Here the question is which of 15 crystals that contain strontium gives a refractive index of 1.706. A deviation of 0.020 is allowed. The refractive index is calculated candidate by candidate, using PBE in VASP. The table below shows the band gap for each candidate. These values come from earlier calculations.

| candidate | structure | band gap (eV) |
|---|---|---|
| SrSe | rock salt | 2.2 |
| BaSr2TiSn2O9 | P-3m1 | 2.5 |
| SrZrO3 | I4/mcm | 3.6 |
| Sr2ScTaO6 | C2/m | 3.4 |
| BaSrCl2F2 | Imma | 5.7 |
| BaSr2Ti3O9 | P-3m1 | 1.8 |
| SrTe | rock salt | 1.8 |
| Sr2TiPbO6 | Amm2 | 0.9 |
| Sr2ScTaO6 | Pmm2 | 1.6 |
| SrTi2SnO6 | P4/mmm | 1.6 |
| BaSr3S4 | Pm-3m | 2.3 |
| Ba2SrHf4SnO12 | I4/mmm | 3.5 |
| Sr2HfTiO6 | Fm-3m | 2.5 |
| Sr2TiSnO6 | P4/mbm | 2.0 |
| Sr2P2CCl2 | C2/m | 1.6 |

For crystals that contain strontium, earlier results link two properties. When the band gap is larger, the refractive index is mostly lower. The search follows this trend.

First comes Sr2TiSnO6. Its result is 2.273.

That is too high. So the next crystal should have a larger band gap. The choice is BaSrCl2F2, with a band gap of 5.7 eV. It gives 1.702.

The value lies within the tolerance. The crystal we wanted has been found.